Search among crystals that contain titanium for a given longitudinal speed of sound

The task is to find which of 12 crystals that contain titanium has a longitudinal speed of sound of 5.6 km/s, within 0.1 km/s. The longitudinal speed of sound is calculated for one candidate at a time with SevenNet-l3i5 in SevenNet. The candidates and their mean nearest-neighbour distance, as obtained in earlier calculations, are as follows.

| candidate | structure | mean nearest-neighbour distance (Å) |
|---|---|---|
| TiAlAs2 | P-4m2 | 2.50 |
| Ti2FeS4 | spinel | 2.31 |
| TiZn2GeO6 | R3 | 1.92 |
| TiSi4C5 | R3m | 1.91 |
| MgTiSnO5 | Cmc2_1 | 1.96 |
| HfTiO4 | I4_1md | 1.99 |
| LiTi2SbS6 | R3 | 2.45 |
| MgTiInC | P-6m2 | 2.41 |
| TiNb2CN2 | P-6m2 | 2.24 |
| Ti3GaN2 | P6_3/mmc | 2.20 |
| HfTiVN3 | P-3m1 | 2.13 |
| TiNbSiC | R3m | 2.29 |

Among crystals that contain titanium, a larger mean nearest-neighbour distance has in earlier results mostly gone with a lower longitudinal speed of sound, and the selection is made accordingly.

First, TiAlAs2 was calculated, giving 4.7 km/s.

The result falls short of the target. The next candidate is therefore MgTiInC, whose mean nearest-neighbour distance is smaller at 2.41 Å. Its result was 4.7 km/s.

The value lies below the target. The next calculation was for TiNb2CN2, which has a smaller mean nearest-neighbour distance (2.24 Å), and the result was 7.5 km/s.

Drawing a straight line through the previous two results pointed to a mean nearest-neighbour distance of about 2.36 Å. Among those left, Ti2FeS4 (2.31 Å) was closest. Its result was 5.6 km/s.

This identifies the crystal in question, and no further candidates were examined.